Among 11 crystals of space group P-6m2 that contain carbon, we want one whose elastic constant C12 comes to 77.77 GPa, within 3.00 GPa. The calculations use PET-OMat-S in UPET 0.3.1, one candidate at a time.

From earlier calculations we already know the mean nearest-neighbour distance of each candidate. Here they are:

```
candidate  mean nearest-neighbour distance (Å)
Ti4ZnSiC2                               2.2790
Cr6AlSiC4                               2.0715
Hf2W2CN3                                2.2429
Ti4ZnSnC2                               2.3247
La4TiAs4C                               2.5099
Cr4AlPbC2                               2.1997
Ti4AlGeC2                               2.2933
Hf4AlInC2                               2.4719
Cr4AlSnC2                               2.1761
Cr4AlGeC2                               2.1364
HfTaC2                                  2.1763
```

We can use a trend seen in earlier results for crystals of space group P-6m2 that contain carbon. Those with a larger mean nearest-neighbour distance mostly have a lower elastic constant C12, which tells us where to look.

First we calculate Ti4AlGeC2 and get an elastic constant C12 of 82.09 GPa. Too high. So we look for a larger mean nearest-neighbour distance and choose Hf4AlInC2, at 2.4719 Å. Its result is 66.44 GPa. A linear estimate based on the last two results points to a mean nearest-neighbour distance of about 2.3426 Å. We pick Ti4ZnSnC2, whose mean nearest-neighbour distance of 2.3247 Å is nearest among the remaining crystals, and get 78.29 GPa. We have found our crystal, so the search is finished.